Calculations with PBE, run in the unnamed plane-wave code, are used to find the share of La replaced by Y at which LaAlO3 (cubic perovskite) has a mean nearest-neighbour distance of 2.0091 Å to within 0.0030 Å. The available settings are limited to 0, 25, 50, 75 and 100 %.

A first run at 50 % yields 2.0347 Å. This lies above the target, and one point gives no direction. A second run at 75 % returns 2.0216 Å. A straight line through the last two runs reaches the target at about 99 %. The nearest available setting is 100 %, which gives 2.0103 Å. That meets the target of 2.0091 Å within the tolerance, and the search stops after three runs.

Each run mentioned above appears in the following table, earliest first.

| share replaced (%) | mean nearest-neighbour distance (Å) |
|---|---|
| 50 | 2.0347 |
| 75 | 2.0216 |
| 100 | 2.0103 |